Which of 11 films with (11-20) faces has a surface energy of 0.45 J/m², within 0.08 J/m²? We calculate the surface energy for one candidate at a time with PET-MAD-S 1.6 in UPET. The following table lists the mean nearest-neighbour distance for each candidate, taken from earlier calculations.

| candidate | crystal structure | film | mean nearest-neighbour distance (Å) |
|---|---|---|---|
| ZrHfCN(11-20) | P3m1 | 8.0 Å | 2.185 |
| In4AsP3(11-20) | P3m1 | 8.4 Å | 2.531 |
| SnPbSeS(11-20) | R3m | 4.3 Å | 2.665 |
| Ga3Sb2As(11-20) | P3m1 | 4.3 Å | 2.517 |
| AlGaSbP(11-20) | R3m | 6.1 Å | 2.419 |
| GaIn2SbP2(11-20) | P3m1 | 6.4 Å | 2.508 |
| Mg3ZnSe4(11-20) | R-3m | 7.6 Å | 2.505 |
| SnGeSiC(11-20) | R3m | 5.7 Å | 2.038 |
| MgCdSe2(11-20) | R3m | 6.5 Å | 2.545 |
| Si6GeC(11-20) | P3m1 | 7.4 Å | 2.153 |
| WSiC2(11-20) | R3m | 6.2 Å | 1.867 |

The search draws on earlier results for films with (11-20) faces, which show that a larger mean nearest-neighbour distance mostly comes with a lower surface energy.

We start with AlGaSbP(11-20), which gives 0.70 J/m².

Since the value is too high, the next choice is GaIn2SbP2(11-20), with a larger mean nearest-neighbour distance of 2.508 Å. The calculation returns 0.55 J/m².

The last two results suggest, by a linear estimate, a mean nearest-neighbour distance of about 2.567 Å, so the next candidate is MgCdSe2(11-20) (2.545 Å). Its result is 0.49 J/m².

This crystal matches the target of 0.45 J/m², so no further candidate is needed.